Finding the biaxial strain in the (0001) plane that gives CaSnBi2O6 (R-3) a chosen mean nearest-neighbour distance

To find where the mean nearest-neighbour distance of CaSnBi2O6 (R-3) equals 2.1837 Å within 0.0005 Å, we vary the biaxial strain in the (0001) plane and calculate each setting with PBE in VASP. We compute this quantity only at -1.5, -0.75, 0, +0.75 and +1.5 %.

We start at 0 % and obtain 2.1816 Å. So far the value is too low. The known trend that stretching a crystal usually moves its atoms apart points toward +0.75 %, and the run there produces 2.1840 Å. The result meets the tolerance, and no further runs are needed.